Sought is the thickness of a film with (100) faces at which GaAlN2 (P-4m2) has a band gap of 2.222 eV, within 0.040 eV. Calculations with r2SCAN in VASP are used. Results can be obtained at 4.7, 7.9, 11 and 14.1 Å and at no intermediate or additional settings.

Starting at 11 Å, the result is 2.443 eV. This is too high, and the direction is not yet known, so a second run is made at 14.1 Å. It gives 2.543 eV. Since the result moved away from the target, 7.9 Å on the other side is taken next, with the result 2.242 eV. This result lies within the tolerance of the target value, so no further runs were made.